# Share of S replaced by Cl required for a given distance to the site's neighbours of WMoS4 (P-6m2)

For WMoS4 (P-6m2), the share of S replaced by Cl is varied until the distance to the site's neighbours equals 2.537 Å within 0.008 Å. Each run uses rev-vdW-DF2 in CP2K. The settings at which a run can be performed are 0, 2.78, 6.25 and 25 %, and no intermediate values are available.

The search starts at 0 %, which gives 2.413 Å. Because the starting setting lies at the edge of the range and its result is too low, the remaining settings all lie on one side. Of these, 6.25 % is run next and yields 2.537 Å. This meets the target of 2.537 Å within the tolerance, and the search is complete after two runs.